Which of these 16 films that contain silicon has an ionisation energy of 5.025 eV, within 0.200 eV? The ionisation energy is calculated for one candidate at a time with PBEsol in Quantum ESPRESSO 7.5. Earlier calculations give the mean nearest-neighbour distance for each candidate:

```
candidate	crystal structure	film	mean nearest-neighbour distance (Å)
CdSiAs2(11-20)	R3m	8.2 Å	2.39
HfSiO4(110)	I4_1/amd	4.6 Å	1.73
MgSiN2(11-20)	R-3m	7.1 Å	1.89
Si4C(11-20)	R3m	3.5 Å	2.04
ZrSi3O8(100)	Cmmm	9.1 Å	1.77
CsKSiF6(110)	F-43m	6.1 Å	1.95
SiC3(11-20)	R3m	4.2 Å	1.55
ZnSiO3(001)	C2/m	11.0 Å	1.77
TiSiC2(11-20)	P6_3mc	6.3 Å	1.86
ZrSiO4(100)	I-4m2	5.6 Å	1.77
Y2HfSiO7(010)	Cm	13.8 Å	1.85
MgSiO3(001)	C2/c	9.8 Å	1.69
CaMgSi(001)	Pnma	12.4 Å	2.77
Y2Si2O7(010)	P2_1/c	16.2 Å	1.74
BaSiN2(001)	Cmce	11.3 Å	1.96
Li2CdSiO4(100)	C2/m	4.8 Å	1.87
```

For films that contain silicon, the mean nearest-neighbour distance and the ionisation energy have mostly moved in opposite directions in earlier results. So we pick candidates with that in mind.

We start with HfSiO4(110) and get 7.864 eV.

That is too high, so next is a crystal with a larger mean nearest-neighbour distance. This is CdSiAs2(11-20), at 2.39 Å, and it gives 4.907 eV.

Found it after two runs. The search ends.